Goal: find the biaxial strain in the (0001) plane at which the volume per atom of Al2PN (P3m1) reaches 15.13 Å³, within 0.04 Å³. Calculations with PBEsol in VASP 6.6.1. The available settings are -2, -1, 0, +1 and +2 %, and no others can be run.

The starting run, at -1 %, yields 14.72 Å³. Current result: too low. Because stretching a crystal usually gives it more volume, +1 % is the setting to try next. The run gives 15.13 Å³. That meets the target of 15.13 Å³ within tolerance. Search closed after two runs.